Using UPET and PET-MAD-S 1.6, the volume per atom is calculated for candidates from a set of 10 crystals of space group Amm2, one at a time, until a value within 0.60 Å³ of 26.40 Å³ is found. The following table gives the mean atomic mass of every candidate, which is available in advance.

```json
[
  {"candidate": "AlGa3P4", "mean atomic mass (u)": 45.01},
  {"candidate": "La2AuPt", "mean atomic mass (u)": 167.47},
  {"candidate": "Cu3SeC", "mean atomic mass (u)": 56.32},
  {"candidate": "CdCoB2", "mean atomic mass (u)": 48.24},
  {"candidate": "TiMoSi4", "mean atomic mass (u)": 42.69},
  {"candidate": "Ca2ZnAg", "mean atomic mass (u)": 63.35},
  {"candidate": "Na2LiS3", "mean atomic mass (u)": 24.85},
  {"candidate": "Mg4H7F", "mean atomic mass (u)": 10.27},
  {"candidate": "BaSrZr2O6", "mean atomic mass (u)": 50.34},
  {"candidate": "In3BiAs3P", "mean atomic mass (u)": 101.15}
]
```

In earlier results for crystals of space group Amm2, crystals with a higher mean atomic mass mostly also had a larger volume per atom, and this is used to direct the search.

The search begins with BaSrZr2O6, which gives 14.54 Å³. Since the value falls short of the target, the search moves to a higher mean atomic mass. In3BiAs3P, at 101.15 u, gives 29.76 Å³. To lower the result, Ca2ZnAg is chosen, whose mean atomic mass is lower (63.35 u). Its value is 26.57 Å³. The value lies within the tolerance around the target of 26.40 Å³, so this crystal is the one sought.